### Matching a wanted Fermi velocity within crystals that contain hafnium

We search 11 crystals that contain hafnium for a Fermi velocity of 3.928 ×10⁵ m/s, within 0.090 ×10⁵ m/s, calculating one candidate at a time with PW91 in SIESTA. Before these calculations, the crystal structures had been relaxed with PBEsol. The candidates and their known mean atomic masses are as follows.

```
candidate  structure  mean atomic mass (u)
HfV          WC type                   115
HfWCN           P3m1                    97
HfCo2Cu         P3m1                    90
HfGe2Pb        P-4m2                   133
HfMoN2         P-6m2                    76
HfCr         WC type                   115
HfNbN2        P4/mmm                    75
HfTiGe2         Cmmm                    93
HfWC            P3m1                   125
ZrHf         WC type                   135
HfWN2          P-6m2                    98
```

Within crystals that contain hafnium, earlier results link a higher mean atomic mass to a lower Fermi velocity in most cases. This points the search to the next candidate. We begin with HfV. Its Fermi velocity comes out as 2.409 ×10⁵ m/s. To raise the result, we choose HfWCN, whose mean atomic mass of 97 u is lower. The calculation gives 3.673 ×10⁵ m/s. A straight line through the last two results puts the target at a mean atomic mass of about 93 u. Of the remaining candidates, HfTiGe2 comes nearest, with 93 u, and it gives 3.948 ×10⁵ m/s. The result for HfTiGe2, 3.948 ×10⁵ m/s, meets the target of 3.928 ×10⁵ m/s after three runs.